# Finding the share of Ga replaced by Al that gives GaSb (zinc blende) a chosen volume per atom

In this search, the setting that changes is the share of Ga replaced by Al, and the goal is a volume per atom of 27.85 Å³ for GaSb (zinc blende), within 0.04 Å³. All runs use LDA in ABINIT. Only the following settings can be computed: 0, 25, 50, 75 and 100 %.

At 100 %, the starting point, the result is 28.41 Å³. The first run already used a setting at one end of the available range, and its result came out too high. That leaves only settings on one side to try, so the next run uses 50 %. It gives 28.03 Å³. The last two points, joined by a straight line, suggest about 26 %. So the next run is at 25 %, the nearest setting, with a result of 27.83 Å³. This result is within the tolerance, which brings the search to an end.